Which of 12 crystals of four elements has a minimum optical phonon frequency of 85.6 cm⁻¹, to within 2.0 cm⁻¹? Each candidate is calculated in turn with PET-OMat-S in UPET 0.3.1.

For reference, the table below lists the bulk modulus of every candidate from previous calculations.

```
candidate,structure,bulk modulus (GPa)
LiAl2HgPd4,R-3m,107.73
Hf2NbCN2,I4mm,256.83
Mn2CoPdSb2,R3m,105.77
Al4Ga4As3P5,Cm,72.34
TaNb2CN2,Imm2,291.06
Mn3ZnAl5Cu3,P4mm,127.29
NbGaCS,R3m,97.82
Hf2VNiSi4,Pm,127.51
LuFe2B2C,I4/mmm,175.96
ZnCd3Te2Se2,Cm,40.53
ZrFe3Mo3Ge6,Cmm2,157.99
TiNbWC2,R3m,231.37
```

Earlier results for crystals of four elements show that those with a higher bulk modulus mostly have a higher minimum optical phonon frequency, which guides the choice of candidate.

The first candidate is LiAl2HgPd4, with a minimum optical phonon frequency of 82.4 cm⁻¹. As the result is too low, the search moves to a higher bulk modulus, choosing Mn3ZnAl5Cu3 (127.29 GPa). This gives 64.0 cm⁻¹. For Mn3ZnAl5Cu3 the result moves away from the target, which shows that the bulk modulus does not decide everything. As the result is too low, the search moves to a higher bulk modulus, choosing LuFe2B2C (175.96 GPa). This gives 112.7 cm⁻¹. On a linear estimate, the target corresponds to a bulk modulus near 148.88 GPa. Among the remaining crystals ZrFe3Mo3Ge6 is closest, at 157.99 GPa, and its result is 85.1 cm⁻¹. The search is complete after four runs, as this is the crystal sought.